# Tuning the volume per atom of Sc2AlInN4 (R3m) by biaxial strain in the (0001) plane

This search looks for the biaxial strain in the (0001) plane that brings the volume per atom of Sc2AlInN4 (R3m) to 11.00 Å³. A deviation of up to 0.01 Å³ is accepted. All runs use PBEsol in VASP 6.6.1. Only the settings 0, +0.5, +1 and +1.5 % were available for the runs.

The starting point is +0.5 %. It gives 10.91 Å³.

The result so far is too low. It is known that stretching a crystal usually gives it more volume. The next run therefore uses +1.5 %. It gives 11.08 Å³.

A linear estimate from the last two points puts the target near +1.03 %. We run at +1 %, the closest setting available. The result is 11.00 Å³.

The result falls within the tolerance. In total, the search took three runs.

Each run mentioned so far appears in the table below. Rows follow the order in which the runs were made.

```
strain (%)  volume per atom (Å³)
0.5                        10.91
1.5                        11.08
1                          11.00
```